At what biaxial strain in the (100) plane does the density of WMo4 (I4/m) reach 11.92 g/cm³, within 0.01 g/cm³? Calculations with EAM in LAMMPS 22 Jul 2025 answer this. The choice of setting is limited to 0, +0.5, +1 and +1.5 %.

The first calculation is done at 0 %. It gives 11.99 g/cm³.

So far the result is too high. Since stretching a crystal usually lowers its density, the search moves to +0.5 %. The value there is 11.92 g/cm³. The result meets the target within the tolerance. No further runs are needed.